Searching crystals that contain cadmium for a desired mean nearest-neighbour distance

Our target is a mean nearest-neighbour distance of 2.5274 Å, within 0.0200 Å, among 11 crystals that contain cadmium. Candidates are calculated one at a time with PBEsol in Quantum ESPRESSO.

The mean atomic mass is already known for every candidate and is listed below.

| candidate | structure | mean atomic mass (u) |
|---|---|---|
| ZnCdSeS | P3m1 | 72.2 |
| MgCd3Se2S2 | P3m1 | 72.9 |
| Cd2TeSe | P-4m2 | 107.8 |
| Cd3HgAs8 | C222 | 94.8 |
| Cd2Rh | P4/mmm | 109.2 |
| Cd2HgTe3 | Pm | 134.7 |
| Mg2ZnCdTe4 | Pm | 92.1 |
| V2CdSnO6 | R3 | 42.9 |
| Zn2CdBr4F2 | I4/mmm | 66.8 |
| Cd3HgTe2Se2 | Pm | 118.9 |
| CdNi2Si | P6_3/mmc | 64.5 |

In earlier results for crystals that contain cadmium, candidates with a higher mean atomic mass mostly also had a larger mean nearest-neighbour distance, so we let the mean atomic mass steer the search.

The search starts with CdNi2Si, which gives 2.4033 Å. To bring the result up, we pick a crystal with a higher mean atomic mass, namely MgCd3Se2S2 (72.9 u), and obtain 2.5352 Å. This is within the tolerance of the target value, so this crystal is the one we were looking for, found after two runs.